The band gap of Ca3H2I4 (I4/mmm) as a function of the pressure

The question is at which pressure the band gap of Ca3H2I4 (I4/mmm) reaches 2.02 eV, to within 0.04 eV. Calculations with VASP 6.6.1 at the r2SCAN+rVV10 level are used to answer it. Calculations are, however, available only at 0, 1.5, 3 and 6 GPa, so the answer must be drawn from these settings alone.

Starting at 0 GPa, one obtains 2.73 eV. At the extreme setting tried first, the value came out too high. This leaves only the settings on one side of it, and of these 3 GPa is the next to be tried, yielding 2.37 eV. Drawing a straight line through the two most recent results, one expects the target at roughly 5.9 GPa. At 6 GPa, the nearest available setting, the value is 2.02 eV. As this is within the tolerance of the target, the search is complete, having required three runs in all.